Which strain along [11-20] under uniaxial stress yields a volume per atom of 9.43 Å³ (within 0.01 Å³) for MgZnO2 (P-3m1)? We answer with r2SCAN+D3(BJ)-ATM calculations in the unnamed code. Runs are possible at -2.4, -1.2, 0, +1.2 and +2.4 %, and at no other setting.

We start at -2.4 % and obtain 9.32 Å³. The current result is too low. We use the fact that stretching a crystal usually gives it more volume and choose 0 % as the next setting. This run gives 9.43 Å³. With this run the target 9.43 Å³ is met within the tolerance. The search is complete after two runs.